The aim is to identify which of 10 crystals of three elements has a band gap of 2.6 eV, within 0.1 eV. The band gap is calculated for one candidate at a time with vdW-DF-cx in SIESTA.

The candidates and their previously known mean atomic masses are as follows.

| candidate | mean atomic mass (u) |
|---|---|
| Cu2AsF (P-4m2) | 55.3 |
| CaAuAs (P6_3/mmc) | 104.0 |
| Li4H3I (Pm-3m) | 19.7 |
| CrCoO3 (R3c) | 31.8 |
| AlAgS2 (I-42d) | 49.7 |
| NiPtGe2 (P2_1/m) | 99.8 |
| Si2SnO6 (C222) | 30.1 |
| TiWO4 (Pmn2_1) | 49.3 |
| TaVO5 (P2_1/m) | 44.6 |
| Mg5SeS4 (R3m) | 32.9 |

For crystals of three elements, earlier results indicate that the band gap is mostly smaller where the mean atomic mass is higher. The candidates are chosen on this basis.

The search begins with TiWO4, giving 0.0 eV.

Being below the target, the result points to a lower mean atomic mass. For Si2SnO6 (mean atomic mass 30.1 u), the calculation gave 3.1 eV.

Joining the last two results by a straight line, the target corresponds to a mean atomic mass of approximately 33.2 u. The calculation for Mg5SeS4, the nearest remaining candidate at 32.9 u, gave 2.8 eV.

Since the value was above the target, TaVO5 was tried next, with a higher mean atomic mass of 44.6 u. The result was 1.5 eV.

After four runs, the search was concluded. According to the guiding rule and the values computed so far, a suitable crystal would be expected to have a mean atomic mass in the range from 32.9 u to 44.6 u. None of the remaining candidates lies in this range. Of the crystals examined, Mg5SeS4 came closest, with 2.8 eV.